**The effective electron mass of crystals that contain niobium and the search for a target value**

Which of 8 crystals that contain niobium has an effective electron mass of 0.508 mₑ, within 0.030 mₑ? To answer this, the effective electron mass was calculated one candidate at a time using PBE in GPAW.

From earlier calculations, the minimum direct gap is available for every candidate, as shown in the following table.

```
candidate,minimum direct gap (eV)
NbInC2 (P6_3mc),1.0
NbAlO4 (Cmmm),1.5
Mg4NbInO8 (I-4),2.7
NbCu3S4 (P-43m),2.1
NbGaC2 (P6_3mc),1.0
NaLiTaNbSe6 (R3),0.6
Na3NbO8 (I-42m),2.8
NbAlC2 (P6_3mc),1.2
```

Among crystals that contain niobium, previous results suggest that when the minimum direct gap is larger, the effective electron mass is mostly larger too, so this relation was used to select candidates.

The first calculation was done for NbCu3S4, and the result is 1.263 mₑ.

Because the last result is too high, NbInC2 was taken next, as its minimum direct gap of 1.0 eV is smaller, and the calculation gives 0.514 mₑ.

This meets the target of 0.508 mₑ within the tolerance, so the search ends with this crystal after two runs.